For MgO (wurtzite), which biaxial strain in the (10-10) plane gives a mean nearest-neighbour distance of 1.993 Å? Within 0.001 Å is close enough. Calculations with rigid-ion Morse in LAMMPS 22 Jul 2025 will tell. We can only run the calculations at -2, -1, 0, +1 and +2 %.

To begin, we take -1 %. This yields 1.982 Å. So far the value is too low. Since stretching a crystal usually moves its atoms apart, the search moves to 0 %. The result is 1.986 Å.

A linear estimate from the last two points puts the target near +1.8 %. We run at +2 %, the closest setting on offer, and get 1.993 Å. That lies within the tolerance. The search is complete after three runs.